Among 11 crystals of space group R3m, which one reaches a band gap of 1.3 eV, within 0.1 eV? We calculate the band gap with r2SCAN-L in VASP, candidate by candidate.

The candidates and their known mean atomic mass:

\begin{tabular}{lr}
\hline
candidate & mean atomic mass (u) \\
\hline
BaAsH & 71.1 \\
MgS & 28.2 \\
TaNbCN & 75.0 \\
HfTaCN & 96.4 \\
B5As4P & 38.5 \\
Sc2CdO4 & 38.0 \\
B5As4N & 36.8 \\
ZnBeS2 & 34.6 \\
MgSc2O4 & 25.5 \\
AlGaB2N4 & 21.8 \\
Cu3AsSe3S & 66.8 \\
\hline
\end{tabular}

For crystals of space group R3m, mean atomic mass and band gap tend to move in opposite directions. A higher mean atomic mass mostly means a smaller band gap. This trend steers the search.

First candidate: AlGaB2N4, with a band gap of 3.0 eV.

Above the target, so we move to a higher mean atomic mass. B5As4P (38.5 u) yields 1.3 eV.

This is the crystal we were looking for. Its result matches the target, 1.3 eV.